Adjustment of the density of Cr3C2 (Cmcm) by variation of pressure

For Cr3C2 (Cmcm), the pressure was sought at which the density equals 7.04 g/cm³ to within 0.01 g/cm³, using the unnamed code with PBEsol. The runs are restricted to the settings -2, -1, 0, 0.3, 0.7, 1.5, 3, 5, 7.5 and 10 GPa.

The first setting tested was 10 GPa, giving 7.09 g/cm³. Because pressure raises the density, a result that is too high indicates on which side the next setting lies. 0.7 GPa was therefore run, giving 6.91 g/cm³. A linear estimate from the last two results places the target near 7.42 GPa. The closest available setting is 7.5 GPa, which gave 7.04 g/cm³. The target of 7.04 g/cm³ is thereby met within the tolerance, and the search was stopped.